The question was at which thickness of a film with (100) faces the density of states near the Fermi level of IrMo (Pmma) would come to 1.15 states/eV per atom, with a tolerance of 0.02 states/eV per atom. Calculations with PBE in Quantum ESPRESSO were used to answer it. Only the settings 6.7, 8.9, 11.1 and 13.4 Å were accessible to the calculations.

The search began with a run at 11.1 Å and a result of 0.89 states/eV per atom.

This came out too low, but one run alone did not show the direction, so a second run followed at 6.7 Å, giving 1.15 states/eV per atom.

The value fell within the tolerance around the target of 1.15 states/eV per atom, which ended the search.